**A target ionisation energy among films that contain oxygen**

Target: an ionisation energy of 10.154 eV, within 0.100 eV, among 11 films that contain oxygen. Each candidate is calculated in turn using PBE0@PBE in GPAW. Each structure had first been relaxed with PBEsol.

Earlier calculations give the following band gap for each candidate.

<table>
<tr><th>candidate</th><th>crystal structure</th><th>film</th><th>band gap (eV)</th></tr>
<tr><td>LaSbO4(100)</td><td>Pbcn</td><td>8.1 Å</td><td>4.9</td></tr>
<tr><td>ZrHfO4(001)</td><td>P2_1</td><td>15.6 Å</td><td>5.2</td></tr>
<tr><td>LaTaO4(010)</td><td>C2/c</td><td>17.1 Å</td><td>6.5</td></tr>
<tr><td>ZrO2(100)</td><td>–</td><td>8 Å, O at the surface</td><td>6.3</td></tr>
<tr><td>Ba2LaSbO6(010)</td><td>C2/m</td><td>9.1 Å</td><td>4.3</td></tr>
<tr><td>K2SBr2O5(11-20)</td><td>–</td><td>12 Å, S at the surface</td><td>5.1</td></tr>
<tr><td>MgGeO3(001)</td><td>C2/c</td><td>10.2 Å</td><td>5.2</td></tr>
<tr><td>HfSiO4(110)</td><td>I4_1/amd</td><td>7.0 Å</td><td>6.9</td></tr>
<tr><td>Ba2HfO4(001)</td><td>I4/mmm</td><td>6.7 Å</td><td>4.6</td></tr>
<tr><td>SiGeN2O(100)</td><td>P2_1</td><td>14.4 Å</td><td>5.2</td></tr>
<tr><td>SiGeO4(110)</td><td>C222_1</td><td>5.0 Å</td><td>7.0</td></tr>
</table>

The choice is guided by earlier results for films that contain oxygen: where the band gap is larger, the ionisation energy is mostly higher too.

1. Starting with HfSiO4(110), the calculated ionisation energy is 9.525 eV.
2. Too low, so the search moves to a larger band gap and takes SiGeO4(110), with 7.0 eV. The result is 10.212 eV.

That matches the target of 10.154 eV within the tolerance, so this is the crystal looked for, found after two runs.